## Screening crystals that contain zinc by density

We ask which of 11 crystals that contain zinc has a density of 5.14 g/cm³, within 0.10 g/cm³. We compute the density for one candidate at a time with SevenNet-l3i5 in SevenNet.

The table below lists the known mean atomic mass of each candidate.

```
candidate,structure,mean atomic mass (u)
Zn6SeS5,P3m1,52.6
ZnCu2GeTe4,I-4,96.9
ZnCdSe2,R3m,83.9
Mg3ZnTe4,P-43m,81.1
LaMnZn2,P4/mmm,81.2
Mg2ZnCd3O6,P2/m,45.6
Zn2TeS,R3m,72.6
Zn3Si2GeP6,P31m,42.6
MgZn3O4,I-42m,35.6
Y2ZnPt,P4/mmm,109.6
Zn4Te2SeS,Amm2,78.5
```

Among crystals that contain zinc, those with a higher mean atomic mass mostly have a higher density, according to earlier results. The search uses this trend.

We start with Zn3Si2GeP6, which gives 3.53 g/cm³. This falls short of the target. The next candidate has a higher mean atomic mass. We choose Zn2TeS, with 72.6 u, which yields 4.83 g/cm³. The value lies below the target, so we move to a higher mean atomic mass. Mg3ZnTe4 has 81.1 u and gives 4.03 g/cm³. Mg3ZnTe4 does not follow the trend. Its result moves away from the target, so the mean atomic mass is not the sole guide. The search goes on. Since the value is below the target, we try ZnCu2GeTe4, with a higher mean atomic mass of 96.9 u. This gives 5.75 g/cm³. A linear estimate from the last two results suggests a mean atomic mass near 91.3 u. The closest remaining candidate is ZnCdSe2, with 83.9 u. Its result is 5.21 g/cm³. The search is complete after five runs, as this crystal meets the target within the tolerance.